### Target minimum direct gap for Ba2HfTiO6 (P4/mmm): search over strain along [110] under uniaxial stress

The strain along [110] under uniaxial stress is sought at which Ba2HfTiO6 (P4/mmm) has a minimum direct gap of 1.936 eV, to within 0.004 eV. The minimum direct gap is calculated with PBEsol using Quantum ESPRESSO. Calculations are available only at the following settings: -2.4, -1.6, -0.8 and 0 %.

Run 1 is made at 0 % and gives 1.986 eV. The first run used the extreme setting at one end of the available range, and its value was already too high. Only settings on one side of it could therefore bring the value down, and the next run used -0.8 %, which gave 1.962 eV. A straight line through the last two runs reaches the target at about -1.67 %. The nearest available setting is -1.6 %, which gives 1.934 eV. This meets the target within the tolerance. In total, three runs were needed.